Finding a suitable band gap among crystals of space group Cm that contain arsenic

Using PBEsol in GPAW, we calculate the band gap of 10 crystals of space group Cm that contain arsenic one at a time until one reaches 0.348 eV, within 0.020 eV. Before these calculations, the crystal structures had been relaxed with PBE.

For every candidate, the mean atomic mass is known in advance and is given in the following table.

| candidate | mean atomic mass (u) |
|---|---|
| Al3In3Sb4As2 | 89 |
| Ga2In2AsN3 | 61 |
| AlGa5As6 | 69 |
| Ga3As2P | 65 |
| Al3GaAs3N | 49 |
| Al8GaInAs10 | 57 |
| AlGaIn4As2P4 | 69 |
| Al2Ga4SbAs2P3 | 58 |
| In3SbAsP | 95 |
| Al2Ga3InAs6 | 69 |

Among crystals of space group Cm that contain arsenic, a higher mean atomic mass has mostly gone together with a smaller band gap in earlier results, and the search makes use of this.

1. We begin with Al3GaAs3N, for which the calculation gives 0.503 eV.
2. As the value is too high, the next candidate should have a higher mean atomic mass. For Al8GaInAs10, with 57 u, the calculation gives 1.134 eV.
3. For Al8GaInAs10, the value moved the wrong way despite its mean atomic mass, which shows that other factors play a part. The search goes on. Since the value is too high, we move to a crystal with a higher mean atomic mass, namely In3SbAsP at 95 u. Its result is 0.000 eV.
4. This is too low, so a crystal with a lower mean atomic mass is chosen next: Al3In3Sb4As2, with a mean atomic mass of 89 u. It gives 0.000 eV.
5. As the value is too low, the next candidate should have a lower mean atomic mass. For AlGa5As6, with 69 u, the calculation gives 0.343 eV.

Since this result falls within the tolerance, this is the crystal that was sought, found after five runs.